Calculations with r2SCAN in VASP, one candidate at a time, should find which of 9 crystals of space group Fd-3m has a mean nearest-neighbour distance of 3.03 Å within 0.03 Å.

For every candidate, we already know the mean atomic mass, listed here:

| candidate | mean atomic mass (u) |
|---|---|
| GaInAs2 | 84 |
| MoO2 | 43 |
| WN2 | 71 |
| Ti2Sb2O7 | 41 |
| InAg | 111 |
| Y2Zr2O7 | 43 |
| La2Ti2O7 | 44 |
| SiSe2 | 62 |
| Ti2Bi2O7 | 57 |

Among crystals of space group Fd-3m, a higher mean atomic mass mostly goes with a larger mean nearest-neighbour distance, as earlier results show. The search uses this to choose its candidates.

For La2Ti2O7, the first candidate, the calculated mean nearest-neighbour distance is 2.06 Å. The value falls short, so the search moves to a higher mean atomic mass. InAg, at 111 u, returns 3.01 Å. So the search ends here, with the crystal it looks for.